Search for the biaxial strain in the (001) plane at which Al2CuRh (P4mm) reaches a given in-plane stress

Goal: an in-plane stress of −1.960 GPa for Al2CuRh (P4mm), within 0.300 GPa, by varying the biaxial strain in the (001) plane. All runs use BLYP in VASP. Each run must use one of the following settings: -2, -1, +1 and +2 %.

Starting at +2 %, the result is 3.304 GPa. With the value too high, the search moves toward +1 % because more stretching needs more tensile stress. That run gives 1.730 GPa.

From a straight line through the last two results, the target lies near −1.3 %. At −1 %, the closest available setting, the result is −1.811 GPa. The result lies within the tolerance of the target, and the search stops after three runs.